We look for the pressure that brings the lattice parameter c of Nb2Si3C5 (R3m) to 40.4633 Å, with a tolerance of 0.0200 Å, using PET-MAD-S 1.6 calculations in UPET 0.3.1. The runs are restricted to 0, 2, 4 and 6 GPa, and no other settings can be used.

A first run at 0 GPa yields 40.5719 Å. The current value is too high, and pressure usually shortens the lattice parameters. This points towards 4 GPa, where the result is 40.3384 Å.

A straight line through the last two runs reaches the target at about 1.9 GPa. The nearest available setting is 2 GPa, which gives 40.4522 Å. This result is close enough to the target, so no further runs are needed.

The table below lists every run described above, in the order in which they were carried out.

```
pressure (GPa)    c (Å)
0               40.5719
4               40.3384
2               40.4522
```